The question here is the biaxial strain in the (010) plane at which the mean nearest-neighbour distance of NiAu2Pd2Pt3 (Fmm2) comes to 2.754 Å, within 0.001 Å. It is answered by calculations with PBE in VASP. Calculations can be done at 0, +0.75, +1.5 and +2.25 % and at no other setting.

Starting at +1.5 %, the result is 2.765 Å.
It is known that stretching a crystal usually moves its atoms apart. With the current value too high, the search continues at +0.75 %, which yields 2.754 Å.
The result lies close enough to 2.754 Å, so the search stops after two runs.